To find the biaxial strain in the (0001) plane giving NbMnAs2 (P-3m1) a mean nearest-neighbour distance of 2.471 Å (tolerance 0.001 Å), a series of PBEsol calculations was run in VASP. Runs are limited to -2, -1, 0, +1 and +2 %.

The search starts at +2 %, with a result of 2.482 Å.

The last value is too high. Because stretching a crystal usually moves its atoms apart, the search moves to 0 %. The result there is 2.471 Å. The deviation from the target is within the tolerance, which ends the search.